Our task is to find the biaxial strain in the (0001) plane at which MgCdSn2O6 (R3) has a density of 6.06 g/cm³, within 0.01 g/cm³. Calculations with PBE, run in VASP, will answer it. We can carry out runs at 0, +1, +2 and +3 % and at no other settings.

At 0 %, the starting point, the result is 6.20 g/cm³.

So far the value is too high. Physics gives a clear hint here: stretching a crystal usually lowers its density. Following that hint, we move to +1 % and obtain 6.13 g/cm³.

A straight line through the last two runs reaches the target at about +2.0 %. The nearest setting available is +2 %, which gives 6.06 g/cm³.

That is close enough to the target of 6.06 g/cm³, so we stop.